## Using pressure to adjust the mean nearest-neighbour distance of Sc2AlGaO6 (Cm)

The question is this. At which pressure does the mean nearest-neighbour distance of Sc2AlGaO6 (Cm) reach 1.9116 Å, within 0.0020 Å? We answer it with calculations using MACE-MPA-0 in MACE. Runs can only be made at 0, 4, 8 and 12 GPa.

A first calculation at 0 GPa gives 1.9390 Å. Here the result is too high. Since pressure usually brings the atoms closer together, we can tell where to look rather than guess. The next run uses 4 GPa, and it yields 1.9246 Å. A linear estimate from the last two runs puts the target at about 7.6 GPa. The closest setting we can use is 8 GPa, and it gives 1.9128 Å. That value is near enough to the target, so we stop after three runs.